For Co2Ir (CdI2 type), the strain along [0001] under uniaxial stress giving a transverse strain of 0.50 % within 0.05 % is sought through LDA calculations in SIESTA 5.4.2. We considered exclusively the values -2.4, -1.2, +1.2 and +2.4 %.

Starting from +2.4 %, the result is −0.40 %.

The value so far is too low. Since a crystal that is stretched in one direction usually shrinks across it, the next run uses −1.2 % and gives 0.25 %.

Following a straight line through the latest pair of runs points to roughly −2.6 %. The calculation at −2.4 % returns 0.51 %.

The result agrees with the target of 0.50 % within the tolerance, and the search is complete.